# Finding the shear strain between [0001] and [11-20] that gives MoN (P6_3/mmc) a desired mean nearest-neighbour distance

The question addressed here is at which shear strain between [0001] and [11-20] the mean nearest-neighbour distance of MoN (P6_3/mmc) reaches 2.098 Å, within 0.002 Å, and it is answered by HSE06 calculations in the unnamed code. Calculations are available only at 0, +1.5, +3 and +4.5 %, so the answer can be given only in terms of these settings.

At +3 %, the initial run produces 2.112 Å.

Since the result is too high and the direction of change is not yet known, a second run is carried out at +1.5 %, which yields 2.124 Å.

The last two runs, joined by a straight line, suggest that the target lies at about +4.8 %. The next run therefore uses +4.5 %, the nearest setting available, and gives 2.099 Å.

This lies within the tolerance of the target, and the search therefore ends here.